At which biaxial strain in the (001) plane does the mean nearest-neighbour distance of GeC (zinc blende) reach 1.9794 Å, within 0.0020 Å? This is determined here through PBEsol calculations in VASP 6.6.1. Only the settings -2, -1, 0, +1 and +2 % are accessible to the calculations.

The first run, at -2 %, gives 1.9591 Å.

At this stage the result is too low. It is known that stretching a crystal usually moves its atoms apart. The search therefore moves to 0 %, where the value is 1.9762 Å.

The last step went in the right direction but not far enough, so +2 % is tried next. It gives 1.9935 Å.

As 0 % and +2 % bracket the target, the search continues at +1 %, which lies between them. The value there is 1.9848 Å.

The results for the adjacent settings 0 % and +1 % enclose the target of 1.9794 Å, yet both lie outside the tolerance. The search thus ends without a match. The better of the two is 0 %, at 1.9762 Å. Linear interpolation between the results indicates a crossing at about +0.4 %.